Adjusting pressure to reach a set change in volume per atom for Ta3NbO10 (Pm)

Search over the pressure for Ta3NbO10 (Pm), target change in volume per atom -4.488 %, tolerance 0.300 %. Method SevenNet-l3i5+D3(BJ), program SevenNet. The calculations can be done at 5, 10, 15 and 20 GPa and at no other settings.

Starting at 20 GPa, the result is -7.797 %. The starting setting was the end of the available range, and its value was too low. The search can move in one direction only. Next: 10 GPa, giving -4.387 %. The target was -4.488 %, and this result is within tolerance. Done.